Search among crystals that contain ruthenium for a target shear modulus

Which of 10 crystals that contain ruthenium has a shear modulus of 20.10 GPa, within 2.00 GPa? The search answers this by calculating one candidate at a time with SevenNet-0 in SevenNet 0.13.0.

For each candidate, the formation energy is already known from previous calculations. The table collects these values.

\begin{tabular}{lr}
\hline
candidate & formation energy (eV/atom) \\
\hline
HfRuPb2O6 (C2/m) & -1.7676 \\
BaSrRu2O6 (Fm-3m) & -1.7577 \\
Al4CuRu (P4/mmm) & -0.3434 \\
AlRu2Si (P4/mmm) & -0.7266 \\
Al3CoNiRu (P4mm) & -0.7042 \\
Al5Ni3CuRu (P4mm) & -0.6181 \\
Al3Co2CuRu2 (P2/m) & -0.3909 \\
Ni3RuSi4 (R3) & -0.5405 \\
TiRu (CsCl type) & -0.7887 \\
Zn5Co3Ru2 (P-6m2) & 0.0491 \\
\hline
\end{tabular}

The choice of candidates is guided by earlier results. For crystals that contain ruthenium, those with a higher formation energy mostly have a lower shear modulus. A first calculation for Al3Co2CuRu2 yields a shear modulus of 60.23 GPa. The target is lower than this. A higher formation energy is needed. Zn5Co3Ru2, with 0.0491 eV/atom, yields 18.73 GPa. The tolerance is met. The search ends after two runs.